The question is this. At which biaxial strain in the (001) plane does the minimum optical phonon frequency of CaF2 (fluorite) reach 239.3 cm⁻¹, within 2.0 cm⁻¹? Calculations with PBEsol in Quantum ESPRESSO will answer it. Calculations are available only at the following settings: -1, 0, +1 and +2 %.

At +2 %, the starting point, the value is 229.6 cm⁻¹. The value from the first run is too low. That run used the outermost setting, so nothing lies further in that direction. We therefore turn to +1 %, and obtain 240.0 cm⁻¹.

This is within the tolerance. No further run is needed. If we interpolate between the runs, exactly 239.3 cm⁻¹ corresponds to about +1.07 %.